To find which of 14 crystals of space group I4mm reaches a volume per atom of 21.748 Å³ within 0.500 Å³, we ran rev-vdW-DF2 calculations in VASP 6.6.1, one candidate at a time.

We used the known mean atomic mass of the candidates, listed here.

```
candidate  mean atomic mass (u)
LaAl3Hg                   84.09
BePb4Se4S                118.58
CdGe2SnO4                 55.05
ZnPb4Se4S                124.21
InCuSi                    68.82
ZnGe2SnO4                 49.17
GeSn3O4                   61.59
Al3NiW                    64.70
InNiSi                    67.20
SnPb4Se4S                129.55
LaAl3Pd                   65.26
MgGe3O4                   38.27
ZnSnPb2O4                 82.81
LaAl3Pt                   82.99
```

Earlier results for crystals of space group I4mm showed that those with a higher mean atomic mass mostly have a larger volume per atom. This guided the choice of candidates.

1. First calculated was ZnPb4Se4S, with a volume per atom of 27.173 Å³.
2. Since the result was too high, we chose LaAl3Hg, with a lower mean atomic mass (84.09 u). Its result was 21.790 Å³.

That matched the target of 21.748 Å³, and no further crystals were checked.